# Finding the strain along [001] under uniaxial stress that gives Mo (bcc) a target mean nearest-neighbour distance

Which strain along [001] under uniaxial stress brings the mean nearest-neighbour distance of Mo (bcc) to 2.7065 Å, within 0.0010 Å? The answer is sought with AM05 in SIESTA 5.4.2. Calculations are available only at the following settings: -2.4, -1.2, 0, +1.2 and +2.4 %.

Starting at 0 %, the run gives 2.7117 Å. So far the result is too high. It is known that stretching a crystal usually moves its atoms apart. The search therefore continues with −1.2 % and obtains 2.7061 Å. Here the result meets the tolerance, and the search ends.